Question: at what biaxial strain in the (001) plane does the maximum zone-centre phonon frequency without LO shift of TiSi (Pnma) reach 465 cm⁻¹, within 1 cm⁻¹? I answered this with r2SCAN calculations in the unnamed code. Only -0.5, 0, +0.5 and +1 % can be run, and nothing in between.

The initial calculation at −0.5 % gives 472 cm⁻¹. Too high at the extreme setting means the remaining settings are all on one side. The next run uses +0.5 % and returns 457 cm⁻¹. A straight-line estimate through the last two runs gives about −0.03 %. Running the nearest setting, 0 %, yields 465 cm⁻¹. This meets the target within the tolerance. Total: three runs.